On the pressure required for a specified density in MgH2O2 (P-3m1)

The question considered here is which pressure brings the density of MgH2O2 (P-3m1) to 2.70 g/cm³, to within 0.01 g/cm³. It is answered by calculations in VASP with r2SCAN+D4. Runs were possible at 0, 1.5, 3 and 6 GPa only, and the discussion below is confined to these settings.

At 0 GPa, the initial calculation yields a value of 2.49 g/cm³.

At 3 GPa, the calculation gives 2.61 g/cm³. This setting was selected because the preceding value was too low and because pressure raises the density.

The straight line defined by the last two results crosses the target at roughly 5.3 GPa. The run at 6 GPa, the nearest setting, gives 2.70 g/cm³.

With this result, the target of 2.70 g/cm³ is met within the tolerance, and the search concludes after three runs.